For TiSi (Cmmm), the pressure giving a lattice parameter b of 4.155 Å, with a tolerance of 0.007 Å, was searched for. The calculations were carried out at the PBE level using ABINIT 10.8.3. Calculations can be performed only at the following settings: 0, 2.5, 5 and 7.5 GPa.

The first run, at 7.5 GPa, gave 4.070 Å. So far the result is too low. It is known that pressure usually shortens the lattice parameters. Accordingly, 5 GPa is chosen as the next setting, and 4.107 Å is obtained. Drawing a straight line through the last two points yields about 1.8 GPa for the target. The next run was therefore performed at 2.5 GPa, giving 4.152 Å. The target of 4.155 Å is thus met within the tolerance, and the search is ended after three runs.